# The mean nearest-neighbour distance as a search criterion across crystals that contain aluminium

The goal is a mean nearest-neighbour distance of 2.10 Å, within 0.02 Å. We test 13 crystals that contain aluminium one by one, using PBE in Quantum ESPRESSO.

The table lists the mean atomic mass of each candidate, which is already known.

| candidate | structure | mean atomic mass (u) |
|---|---|---|
| Al7Sb3AsP3 | P1 | 51.57 |
| Al2AsP | Pmmm | 39.96 |
| Al5GaAs3P3 | Pmm2 | 43.53 |
| TaAl2Ru3 | P4/mmm | 89.69 |
| AlInSbP | P3m1 | 73.63 |
| Mn2AlW | Heusler | 80.17 |
| Al2In2As3P | R3m | 67.42 |
| YAl2Ga4SbN8 | I-4m2 | 40.97 |
| Al2BSbAs2 | Cm | 56.06 |
| GaAlN2 | P4/mmm | 31.18 |
| Al2CoAg | R3m | 55.19 |
| Mn2Al2GaGe | P4mm | 51.03 |
| La2AlPtPb2 | Imm2 | 152.38 |

Among crystals that contain aluminium, those with a higher mean atomic mass mostly have a larger mean nearest-neighbour distance, according to earlier results. The search uses this trend.

1. We start with AlInSbP. It gives 2.58 Å.
2. Since the value is too high, we try GaAlN2. Its mean atomic mass of 31.18 u is lower. The result is 2.09 Å.

The tolerance is met. The search is complete after two runs.